The task is to determine at which biaxial strain in the (001) plane the density of Pt7Ir (Cmmm) comes to 21.93 g/cm³ within 0.01 g/cm³. Each run is a PBEsol calculation in the unnamed code. In this exercise the calculations can be carried out only at the settings -1.5, -1, -0.5 and 0 %, so the answer must be chosen from among these values.

The first run, at 0 %, gives 21.69 g/cm³. So far the value is too low. Since stretching a crystal usually lowers its density, the next setting should lie on the side that corrects this, and we therefore try -1 %, which gives 21.84 g/cm³. A straight line through the last two runs reaches the target at about -1.60 %. The nearest available setting is -1.5 %, and it gives 21.93 g/cm³. Since this is close enough to the target of 21.93 g/cm³, no further runs are needed.